Among 10 crystals that contain tellurium, we seek one with a maximum instantaneous d-shell moment of 1.585 μB (within 0.040 μB). Candidates are calculated singly, with PBEsol+DMFT in w2dynamics, until one meets this. The geometries were not relaxed with the method used here but beforehand with r2SCAN+D3(BJ). The DMFT results are for the paramagnetic state at 600 K.

The following table shows the maximum lasting d-shell moment of the candidates, as found in earlier calculations.

```json
[
  {"candidate": "Ti2VTe2S4", "structure": "C2/m", "max. lasting moment of a d shell (μB)": 1.989},
  {"candidate": "TiTe2", "structure": "P6_3/mmc", "max. lasting moment of a d shell (μB)": 0.107},
  {"candidate": "MoTe2", "structure": "P2_1/m", "max. lasting moment of a d shell (μB)": 0.090},
  {"candidate": "TiGeTe6", "structure": "C2/m", "max. lasting moment of a d shell (μB)": 0.065},
  {"candidate": "Hf2VTe2S4", "structure": "C2/m", "max. lasting moment of a d shell (μB)": 1.750},
  {"candidate": "NbPt2Te3Se3", "structure": "P3m1", "max. lasting moment of a d shell (μB)": 0.373},
  {"candidate": "TiTe3", "structure": "P2_1/m", "max. lasting moment of a d shell (μB)": 0.038},
  {"candidate": "Hf3TiTe8", "structure": "R-3m", "max. lasting moment of a d shell (μB)": 0.188},
  {"candidate": "VPt2Te3Se3", "structure": "P3m1", "max. lasting moment of a d shell (μB)": 2.103},
  {"candidate": "TiTeSe", "structure": "P2_1/m", "max. lasting moment of a d shell (μB)": 0.092}
]
```

Since earlier results for crystals that contain tellurium show the maximum instantaneous d-shell moment mostly to be larger when the maximum lasting d-shell moment is larger, the candidates are chosen with this in mind.

We start with VPt2Te3Se3. Its maximum instantaneous d-shell moment is 2.570 μB.

Since the value exceeds the target, the next candidate should have a smaller maximum lasting d-shell moment. This is TiTe3, at 0.038 μB, which yields 1.584 μB.

The result fits the target, so this is the crystal in question. In all, two runs were made.